# Search for a target bulk modulus among crystals that contain tantalum

This section searches 13 crystals that contain tantalum for a crystal with a bulk modulus of 264.2 GPa, allowing a deviation of 5.0 GPa. Calculations with PET-OMat-S in UPET 0.3.1 are carried out for one candidate after another.

The table below lists the volume per atom of each candidate, taken from earlier calculations.

| candidate | structure | volume per atom (Å³) |
|---|---|---|
| TaNbAl2O8 | Imm2 | 10.65 |
| Ta2W4CN5 | P3m1 | 10.54 |
| TaCo6W | P4/mmm | 11.81 |
| Ta3VC4 | C2/m | 10.77 |
| Ta5Mo3 | P4/mmm | 17.18 |
| TaNbAl10 | P312 | 16.31 |
| TaAl2Co3 | Cm | 12.98 |
| Ti3TaO8 | Cmmm | 11.08 |
| Ta2Ni5Pd5 | Pmmm | 13.77 |
| TaIr3O8 | Cmmm | 11.31 |
| HfTa3C4 | Pm-3m | 11.50 |
| Ta2VO6 | Cmmm | 11.98 |
| Ta7Cu6 | R-3m | 15.16 |

Earlier results for crystals that contain tantalum indicate that the volume per atom and the bulk modulus mostly move in opposite directions. Candidates with a larger volume per atom are therefore expected to have a lower bulk modulus.

1. The search begins with Ta2VO6, and the calculation gives 182.6 GPa.
2. The result lies below the target, so the search turns to TaNbAl2O8, whose volume per atom of 10.65 Å³ is smaller. Its calculated value is 205.6 GPa.
3. This is too low, so the next candidate should have a smaller volume per atom: Ta2W4CN5, with 10.54 Å³. It gives 353.6 GPa.

The interval from 10.54 Å³ to 10.65 Å³ is where, according to the results and the guiding rule, the volume per atom of the wanted crystal should lie. None of the candidates not yet computed falls inside it, and the search therefore ended without a result. Its closest approach was TaNbAl2O8, at 205.6 GPa.